# CO2 (rutile): the pressure for a given minimum optical phonon frequency

Wanted is the pressure at which the minimum optical phonon frequency of CO2 (rutile) comes to 168.8 cm⁻¹, give or take 3.0 cm⁻¹. The answer comes from calculations with r2SCAN+rVV10 in VASP. The available settings are limited to 0, 2, 4 and 6 GPa.

A first calculation at 0 GPa yields 116.1 cm⁻¹. The first run used an end setting. Its result is too low. So the remaining candidates all lie on one side. The run at 4 GPa comes next. It yields 154.5 cm⁻¹. Joined by a straight line, the last two runs reach the target at about 5.5 GPa. So the next run is at 6 GPa, the nearest setting available. It gives 168.0 cm⁻¹. This lies within the tolerance. The search ends after three runs.